### Which pressure gives MnGeO3 (R-3) the volume per atom we want?

The task is to find the pressure at which MnGeO3 (R-3) has a volume per atom of 9.499 Å³, within 0.050 Å³, using PBEsol calculations in VASP. Here the choice is restricted: a run can be set up at 0, 5, 10, 15 and 20 GPa, but nowhere else.

Starting at 0 GPa, the calculation gives 10.372 Å³. It is well established that pressure lowers the volume per atom. Given that the current value is too high, 5 GPa is the natural next choice, and it yields 10.102 Å³. A straight line through the last two runs reaches the target at about 16.2 GPa. The nearest available setting is 15 GPa, which gives 9.657 Å³. A linear estimate puts the target at about 18.6 GPa. With 20 GPa as the closest available setting, the calculation returns 9.467 Å³. That meets the target within the tolerance, so no further runs are needed.